Zr3W3C5 (Cm): biaxial strain in the (001) plane required for a target volume per atom

The biaxial strain in the (001) plane is sought at which Zr3W3C5 (Cm) has a volume per atom of 12.25 Å³, within 0.03 Å³, using calculations with PET-MAD-S 1.6 in UPET. Runs could be performed at -2, -1, 0, +1 and +2 % and at no other settings.

Starting at 0 %, the result is 12.56 Å³. The result is too high, and because stretching a crystal usually gives it more volume, the search moves to -1 %, where the value is 12.40 Å³. A straight line through the last two runs reaches the target at about -1.9 %. The nearest available setting, -2 %, gives 12.25 Å³. The search thus ends after three runs, the target of 12.25 Å³ being met within the tolerance.